We want to find the pressure at which Si2CO6 (C2) has a lattice parameter c of 5.0573 Å, give or take 0.0060 Å. To find it, we run MACE-MPA-0 in MACE 0.3.16. Runs exist for 0, 2.5, 5 and 10 GPa. Those are the only settings we can pick from.

We start at 0 GPa and get 5.1785 Å. The current value is too high. It is known that pressure usually shortens the lattice parameters. Following that, the next setting is 5 GPa, with a result of 5.1096 Å. A linear estimate from the last two points puts the target near 8.8 GPa. So we go to 10 GPa, the closest available setting, and get 5.0539 Å. This is close enough to the target of 5.0573 Å, and we can stop.